## Locating a chosen transverse speed of sound among crystals that contain tantalum

Among 8 crystals that contain tantalum, we seek one with a transverse speed of sound of 3.83 km/s within 0.04 km/s. The calculations use r2SCAN as implemented in the unnamed code, one candidate at a time.

We list the candidates together with their known mean atomic masses.

| candidate | mean atomic mass (u) |
|---|---|
| TaAgO3 (cubic perovskite) | 67.36 |
| TaN (rock salt) | 97.48 |
| TiTaSi4 (F222) | 56.86 |
| TaMoN2 (P-6m2) | 76.23 |
| NaTaO3 (cubic perovskite) | 50.39 |
| TiTaSi4 (P2/c) | 56.86 |
| KTaO3 (cubic perovskite) | 53.61 |
| LiTaO3 (cubic perovskite) | 47.18 |

Earlier results for crystals that contain tantalum show that a higher mean atomic mass mostly goes with a lower transverse speed of sound. This trend guides the choice of candidates.

1. TiTaSi4 (F222) is calculated first. The result is 4.47 km/s.
2. This exceeds the target. The next candidate has a higher mean atomic mass. We choose TaMoN2, with 76.23 u, which yields 4.04 km/s.
3. The value lies above the target, so we move to a higher mean atomic mass. TaN has 97.48 u and gives 2.76 km/s.

The search ends without a match. The results so far and the search rule place the wanted crystal at a mean atomic mass between 76.23 u and 97.48 u. No untried candidate has a mean atomic mass in that range. The closest result was that of TaMoN2, at 4.04 km/s.